This search goes through 9 crystals that contain cerium looking for a net spin moment per atom of 0.19 μB, within 0.01 μB. We run PBE in GPAW 26.7.0 on one candidate at a time. Before these calculations, we relaxed all structures with PBEsol.

The table below collects the density of states near the Fermi level of each candidate, taken from earlier calculations.

| candidate | structure | DOS within 0.2 eV of the Fermi level (states/eV per atom) |
|---|---|---|
| CeAlSn | I4_1md | 2.56 |
| CeIn3Hg2Rh | P-4m2 | 1.22 |
| CeNiAs | P6_3/mmc | 1.88 |
| CeLuMgGe2 | Cmmm | 1.33 |
| CeAlSi | I4_1md | 2.03 |
| Ce2AsO2 | I4/mmm | 1.84 |
| CeGa2Ni2 | I4/mmm | 1.61 |
| CeIn3Cd2Rh | P-4m2 | 1.26 |
| CeMg2 | cubic Laves | 2.99 |

In earlier results for crystals that contain cerium, those with a higher density of states near the Fermi level have tended to show a larger net spin moment per atom, and we use that to choose the next candidate. Our first calculation, for CeAlSn, gives 0.34 μB. To bring the value down to the target, we chose a crystal with a lower density of states near the Fermi level, namely Ce2AsO2 at 1.84 states/eV per atom. The result is 0.17 μB. From the last two points, a straight line suggests a density of states near the Fermi level of about 1.92 states/eV per atom. We picked CeNiAs, the closest remaining candidate at 1.88 states/eV per atom, and got 0.25 μB. After three runs, we have not found the crystal we were looking for. The results and the search rule point to a density of states near the Fermi level between 1.84 states/eV per atom and 1.88 states/eV per atom, aiming at 0.19 μB, yet no candidate left to try has a value there. Of everything computed, Ce2AsO2 came closest with 0.17 μB.